Using LDA in CP2K 2026.2, we calculate the density of states near the Fermi level of 9 crystals of space group P-62m one by one until a value of 0.449 states/eV per atom, within 0.020 states/eV per atom, is found. The crystal structures had been relaxed with r2SCAN before these calculations.

Below, each candidate is listed with its known mean atomic mass.

| candidate | mean atomic mass (u) |
|---|---|
| Zr6FeTe2 | 95 |
| Ge | 73 |
| ScAgGe | 75 |
| Y3TiO6 | 41 |
| Sn | 119 |
| Y3MnO6 | 42 |
| Zr6GeBi2 | 115 |
| Si | 28 |
| ZrO | 54 |

The choice of candidates follows a trend from earlier results for crystals of space group P-62m: a higher mean atomic mass mostly comes with a higher density of states near the Fermi level.

For Zr6FeTe2, the first candidate, the density of states near the Fermi level comes out as 0.908 states/eV per atom.

To lower the result, we select Si, with a lower mean atomic mass of 28 u. Its value is 0.436 states/eV per atom.

The search is thus complete after two runs, with this crystal as the result.